Calculations with MEAM in LAMMPS determine at which pressure the volume per atom of Mg (hcp) reaches 21.1 Å³, to within 0.2 Å³. Only the settings 0, 2, 4, 6 and 8 GPa can be computed.

At 0 GPa, the first run yields 23.2 Å³. It is known that pressure lowers the volume per atom. The value so far is too high, so the search continues with 2 GPa, which yields 22.1 Å³. Drawing a straight line through the last two points puts the target near 3.8 GPa. At 4 GPa, the nearest available setting, the value is 21.2 Å³. This matches the target within the tolerance. The search ends here, after three runs.